The task is to find which of 14 crystals of space group R3 has a minimum direct gap of 3.122 eV, within 0.200 eV. The minimum direct gap is calculated for one candidate at a time with PBE in CP2K. All calculations used geometries relaxed beforehand with r2SCAN.

Candidates and their known mean atomic masses:

```
candidate   mean atomic mass (u)
LaYScAlO6                   39.6
Mg2GeSnO6                   33.6
ScGa2InO6                   39.5
YAl3O6                      26.6
Y2ScInO6                    43.4
Mg2HfGeO6                   39.6
MgCdSiGeO6                  33.3
MgHfCdGeO6                  48.4
LiTiSnBiO6                  47.8
BaTiFe2O6                   39.3
Ru4Si3Ge                    70.1
LiTi2BiO6                   40.8
MgCdGePbO6                  51.3
LuAl3O6                     35.2
```

Earlier results for crystals of space group R3 show that those with a higher mean atomic mass mostly have a smaller minimum direct gap. This guides the choice of candidates. First run: LaYScAlO6, with a minimum direct gap of 4.519 eV. Too high. Moving to a higher mean atomic mass, the next run is MgHfCdGeO6 (mean atomic mass 48.4 u), with a result of 3.084 eV. This meets the target of 3.122 eV, so the search ends with this crystal after two runs.